We look for the biaxial strain in the (001) plane that brings the volume per atom of ZrCu (Cm) to 17.89 Å³ within 0.01 Å³, calculating with MACE-MPA-0 in MACE. Within this protocol, a run can be made at each of -0.75, 0, +0.75 and +1.5 %, and at no setting outside this list.

We begin at 0 %, which yields 17.79 Å³. The present result is too low, and stretching a crystal usually gives it more volume. This points to +0.75 % as the next setting. There the value comes out at 17.89 Å³. The result lies close enough to the target of 17.89 Å³, and the search stops after two runs.